Sought here is the biaxial strain in the (001) plane that gives ZrTiSi4 (Amm2) a mean nearest-neighbour distance of 2.526 Å within 0.003 Å. The values come from PET-MAD-S 1.6 in UPET 0.3.1. Sampling is restricted to 0, +1, +2 and +3 %, with nothing in between.

With +3 % as the starting point, the value is 2.583 Å. It is known that stretching a crystal usually moves its atoms apart. With the current value too high, that points to +2 %, and the run there gives 2.565 Å.

A straight line through the last two runs reaches the target at about -0.2 %. The nearest available setting, 0 %, gives 2.527 Å. The target of 2.526 Å is met within the tolerance, and the search is complete after three runs.